# A target density of states near the Fermi level among crystals that contain ruthenium

We look among 12 crystals that contain ruthenium for one whose density of states near the Fermi level is 0.310 states/eV per atom, to within 0.020 states/eV per atom. Each candidate is calculated separately with PBEsol in GPAW 26.7.0. The crystal structures were relaxed beforehand with PBE, a different method from the one used here.

Each candidate with its mean atomic mass, which we already have:

```
candidate    structure  mean atomic mass (u)
RuBiO3             R3c                    72
TiTaCuRu          P4mm                    98
SrRuO3            Cmcm                    47
RuB4              Pnnm                    29
NiPtRuSi6         P3m1                    58
NiPdRuSi6         I4mm                    48
CoAg2Ru        Heusler                    94
CaRu2PbO6        I-42m                    55
CoNiRu2Si4          Pm                    54
Ni2RuMo3Si3       P3m1                    66
Ga3Ru5            Cmmm                    89
SrRuN2          P4/nmm                    54
```

In earlier results for crystals that contain ruthenium, mean atomic mass and density of states near the Fermi level mostly rise together: a higher mean atomic mass, a higher density of states near the Fermi level. That tells us where to look. First candidate: NiPtRuSi6. Its density of states near the Fermi level comes out at 0.262 states/eV per atom. The value falls short. A higher mean atomic mass should help, so Ni2RuMo3Si3, at 66 u. It gives 0.312 states/eV per atom. That matches the target of 0.310 states/eV per atom, so this crystal is the one, found after two runs.